The aim here is to find the strain along [1-100] under uniaxial stress at which ZnSiN2 (R-3m) attains a longitudinal speed of sound of 8.184 km/s, to within 0.020 km/s. The answer comes from calculations with PBEsol, run in Quantum ESPRESSO 7.5. Within this study, a crystal can be computed at -3, -1.5, 0, +1.5 and +3 % only.

At -3 %, the starting point, the calculation returns 8.567 km/s.

With the extreme setting of the first run giving too high a result, every remaining candidate lay on a single side of it. Of these, 0 % was tried next, and the calculation returned 8.448 km/s.

The last step went the right way but not far enough, so the next run is at +1.5 %, further on. It gives 8.323 km/s.

A linear estimate from the two most recent results points to roughly +3.2 %. The closest setting that can be used is +3 %, and it yields 8.177 km/s.

The value is acceptably close to 8.184 km/s, and no further runs are required.